Which of 14 crystals that contain barium has a formation energy of -2.668 eV/atom, within 0.100 eV/atom? To find out, we calculate the formation energy for one candidate after another with r2SCAN in VASP 6.6.1.

From previous calculations we already know the volume per atom of each candidate. These values are listed here.

```
candidate      structure  volume per atom (Å³)
Ba2SrSi6N2O12         P3                13.447
Ba3Sn2O7          I4/mmm                15.455
Ba2SrSeO6          Fm-3m                14.750
Ba2LuRuO6          Fm-3m                14.262
BaHf2PbO6         P4/mmm                14.204
BaAg2GeSe4         I-42m                26.890
Ba3HfTi2O9          Pmm2                13.504
Ba3Ti2TaO9        P4/mmm                13.194
BaSc2B2O7            R32                17.799
BaTaPO2           P4/mmm                17.203
Ba3CaRu2S9         P-3m1                23.360
BaMgSi            P4/nmm                28.242
BaMgI2F2              Cm                27.758
BaNa6Sb             R-3m                37.362
```

For crystals that contain barium, earlier results suggest that the volume per atom and the formation energy mostly rise together, so those with a larger volume per atom tend to have a higher formation energy. This guides the choice.

Starting with BaNa6Sb, the formation energy is -0.182 eV/atom. Because the result is too high, we choose Ba3CaRu2S9 next, whose volume per atom of 23.360 Å³ is smaller. Its value is -1.238 eV/atom. The target lies below this value. The next crystal should have a smaller volume per atom, and Ba3HfTi2O9, at 13.504 Å³, is chosen. Its result is -3.548 eV/atom. The linear estimate from the last two results is a volume per atom of about 17.259 Å³, so we take BaTaPO2, whose volume per atom of 17.203 Å³ is nearest among those left. It gives -2.162 eV/atom. A straight line through the last two results puts the target at a volume per atom of about 15.853 Å³. Of the remaining candidates, Ba3Sn2O7 comes nearest with 15.455 Å³, and it gives -2.619 eV/atom. That matches the target of -2.668 eV/atom closely enough, and this crystal is the one the search was after.